Search over thickness of a film with (001) faces for a target density of states near the Fermi level in ZrTa2C3 (Immm)

This section determines the thickness of a film with (001) faces at which ZrTa2C3 (Immm) has a density of states near the Fermi level of 0.385 states/eV per atom, within 0.020 states/eV per atom, using PBE in CP2K. Only the following settings are available for the runs: 4.8, 9.6, 14.5 and 19.3 Å.

At 14.5 Å, the first run gives 0.306 states/eV per atom. The result falls short of the target. To find which way to move, a second run is made at 4.8 Å, with 0.673 states/eV per atom. With the target bracketed by 4.8 Å and 14.5 Å, the run at 9.6 Å follows, giving 0.379 states/eV per atom. The target of 0.385 states/eV per atom is met within the tolerance, and no further runs are needed.